## Target formation energy: a search among crystals of space group Pmm2 that contain silicon

Which of 13 crystals of space group Pmm2 that contain silicon has a formation energy of -0.3796 eV/atom, within 0.0200 eV/atom? The formation energy is calculated for one candidate at a time, with PET-OMat-S in UPET 0.3.1.

Earlier calculations give the mean nearest-neighbour distance for every candidate. These values are listed here.

```json
[
  {"candidate": "TiNbSi2", "mean nearest-neighbour distance (Å)": 2.608},
  {"candidate": "ZrNbV2Si4", "mean nearest-neighbour distance (Å)": 2.536},
  {"candidate": "Nb4Zn3Al6Si3", "mean nearest-neighbour distance (Å)": 2.650},
  {"candidate": "ZrHfSiGeS2", "mean nearest-neighbour distance (Å)": 2.637},
  {"candidate": "Ni4PtSi2Ge", "mean nearest-neighbour distance (Å)": 2.379},
  {"candidate": "ZrHf2TaSi4", "mean nearest-neighbour distance (Å)": 2.676},
  {"candidate": "ZrHf2NbSi4", "mean nearest-neighbour distance (Å)": 2.678},
  {"candidate": "VSiSnC", "mean nearest-neighbour distance (Å)": 2.116},
  {"candidate": "ZrTiTa2Si4", "mean nearest-neighbour distance (Å)": 2.613},
  {"candidate": "Hf3Ti4NbSi8", "mean nearest-neighbour distance (Å)": 2.626},
  {"candidate": "Hf2PdPtSiGe", "mean nearest-neighbour distance (Å)": 2.634},
  {"candidate": "HfTiSi2", "mean nearest-neighbour distance (Å)": 2.584},
  {"candidate": "ZrHfMo2Si4", "mean nearest-neighbour distance (Å)": 2.581}
]
```

For crystals of space group Pmm2 that contain silicon, earlier results link mean nearest-neighbour distance and formation energy. A larger mean nearest-neighbour distance mostly means a lower formation energy. The next candidate is chosen on that basis.

First: ZrHf2TaSi4. Result: -0.4241 eV/atom. Too low. So the next pick has a smaller mean nearest-neighbour distance. ZrHfSiGeS2, with 2.637 Å, gives -1.1429 eV/atom. The rule of thumb fails for ZrHfSiGeS2. Other factors besides the mean nearest-neighbour distance matter. The search continues. As the last result was too low, the search moved to a smaller mean nearest-neighbour distance and took Ni4PtSi2Ge (2.379 Å), giving -0.3065 eV/atom. The result is above the target. ZrNbV2Si4 has a larger mean nearest-neighbour distance (2.536 Å) and is tried next. It gives -0.3572 eV/atom. By a straight line through the last two points, the target lies at a mean nearest-neighbour distance of about 2.605 Å. The next pick is TiNbSi2 (2.608 Å), which gives -0.4437 eV/atom. Linear estimate: mean nearest-neighbour distance about 2.555 Å. Closest left: ZrHfMo2Si4, at 2.581 Å. Value: -0.3610 eV/atom. This is the crystal the search was for. The search ends.